Biaxial strain in the (100) plane as a control on the volume per atom of Ti4TaC5 (I4/mmm)

Using PBE in VASP, we searched for the biaxial strain in the (100) plane giving a volume per atom of 10.43 Å³ for Ti4TaC5 (I4/mmm), to within 0.02 Å³. Only the settings -0.8, 0, +0.8 and +1.6 % were accessible to the calculations.

Starting at +1.6 %, we obtained 10.67 Å³. 0 % came next and gave 10.43 Å³. It was chosen because the value had been too high and stretching a crystal usually gives it more volume. The value was within the tolerance, which ended the search.